Calculations with PBE in VASP are used to find out at which biaxial strain in the (001) plane the strain normal to the plane of ZrHf3O8 (Pmm2) equals 0.72 %, within 0.07 %. Only the following settings are available for runs: -1.6, -0.8, +0.8 and +1.6 %.

A first calculation at +1.6 % yields −0.59 %. Our current result is too low. We know that a crystal that is stretched in a plane usually gets thinner across it, and this tells us to move to −0.8 %. There the value is 0.35 %.

The linear estimate from the last two runs is about −1.74 %. The nearest setting we can use is −1.6 %, and it yields 0.75 %. We have reached the target of 0.72 % within the tolerance, which ends the search.